LDA calculations in Quantum ESPRESSO, one candidate at a time, seek a band gap of 0.891 eV (within 0.080 eV) among 10 crystals that contain indium. The crystal structures were relaxed beforehand with PBEsol.

The table gives the mean atomic mass, already known, for every candidate.

| candidate | structure | mean atomic mass (u) |
|---|---|---|
| AlInAs2 | P-4m2 | 72.9 |
| GaIn3N4 | P-43m | 58.8 |
| La2ScInO6 | R3 | 53.4 |
| AlInO3 | Cm | 38.0 |
| Sc2InN3 | Immm | 41.1 |
| InNi3Au3Sn | Pmm2 | 125.1 |
| ScGa2In3N6 | Cm | 51.1 |
| AlGaInP3 | Pm | 50.7 |
| Cs2LiInI6 | P4/mmm | 114.9 |
| AlIn3N4 | R3m | 53.4 |

Among crystals that contain indium, those with a higher mean atomic mass have mostly had a smaller band gap in earlier results, and the choice of candidates follows this.

AlGaInP3 comes first and gives 1.128 eV. This is too high, so a crystal with a higher mean atomic mass comes next: GaIn3N4, with 58.8 u. It gives 0.000 eV. To bring the value up, ScGa2In3N6 with a lower mean atomic mass (51.1 u) is calculated next: 0.791 eV. Mean atomic mass of the wanted crystal, as inferred from the results and the search rule: between 50.7 u and 51.1 u. No untried candidate lies in this range, so the search stops here. The closest value, 0.791 eV, belongs to ScGa2In3N6.